Finding among crystals of space group Amm2 a crystal with a target maximum zone-centre phonon frequency without LO shift

The target was a maximum zone-centre phonon frequency without LO shift of 677 cm⁻¹, with a tolerance of 20 cm⁻¹, and the candidates were 13 crystals of space group Amm2. Each run used SevenNet-l3i5 in SevenNet and covered a single candidate. Earlier calculations had given the volume per atom for every candidate. These values are collected in the following table.

```
candidate   volume per atom (Å³)
Zn3CdO4                    14.12
SrTi2PbO6                  12.68
Zn3CdSe4                   26.46
Zn3CdS4                    22.74
Mn3Ni3Sn2                  13.71
Zr2HfRuN2                  14.84
K2TaBiO6                   14.40
Mg14SiAs                   21.93
SrHf2PbO6                  14.41
ZrSn2Pb3O9                 14.68
BaCaZr2O6                  14.87
CoNi2B3                     8.00
LaDyNi2C4                  13.06
```

The choice was guided by earlier results for crystals of space group Amm2: among them, a larger volume per atom mostly came with a lower maximum zone-centre phonon frequency without LO shift.

The first candidate was Mn3Ni3Sn2, whose maximum zone-centre phonon frequency without LO shift came out as 296 cm⁻¹. The last value fell short of the target, so CoNi2B3, with its smaller volume per atom of 8.00 Å³, was calculated next, giving 773 cm⁻¹. Since the last result was too high, a candidate with a larger volume per atom was taken. For SrTi2PbO6 (12.68 Å³), 688 cm⁻¹ was obtained. The value was close enough to 677 cm⁻¹, and the search stopped with this crystal.